The task is to find the biaxial strain in the (0001) plane at which ZnCd5O6 (P-3m1) has a mean nearest-neighbour distance of 2.362 Å, within 0.002 Å. Calculations with CHGNet 0.3.0, run in the chgnet package, provide the answer. The available runs cover 0, +1.5, +3 and +4.5 % and nothing in between.

The search opens at 0 %, where the result is 2.340 Å. So far the result is too low, and stretching a crystal usually moves its atoms apart. That points the search toward +1.5 %, where the value becomes 2.351 Å. Drawing a straight line through the last two points puts the target near +3.0 %. The closest setting we can use is +3 %, and it yields 2.362 Å. This result falls inside the tolerance, and the search stops here.